**Which of the crystals that contain mercury has the required elastic constant C13**

We look among 11 crystals that contain mercury for one with an elastic constant C13 of 67.4 GPa, to within 1.0 GPa. Each candidate is calculated separately with LDA in Quantum ESPRESSO. For each candidate we already have the volume per atom from previous calculations, as listed here:

```
candidate   structure  volume per atom (Å³)
MgHgS2            R3m                  23.2
Hg2SeS           P3m1                  26.3
Cu2HgSiSe4      I-42m                  21.4
MgHgO2           R-3m                  12.8
ZnCd2HgS4       P-4m2                  22.7
HgTe         wurtzite                  33.6
ZnCd2HgTe4      P-4m2                  31.6
AlGaHgS4          I-4                  21.3
ZnHg2Te3        I-4m2                  31.3
Cu2HgSiS4       I-42m                  18.2
BeHgS2            R3m                  18.7
```

Among crystals that contain mercury, a larger volume per atom has mostly gone with a lower elastic constant C13 in earlier results, and this guides which candidate to try next.

The first candidate is ZnCd2HgTe4, and its elastic constant C13 comes out at 42.4 GPa.

Since the value is too low, the next choice is AlGaHgS4, whose volume per atom of 21.3 Å³ is smaller. It yields 38.2 GPa.

The result for AlGaHgS4 moved away from the target, against the rule of thumb, so volume per atom is not all that counts. The search continues. To bring the value up toward the target, we try a smaller volume per atom. MgHgO2, at 12.8 Å³, gives 66.8 GPa.

This is close enough to the target, and the search among the candidates ends here after three runs.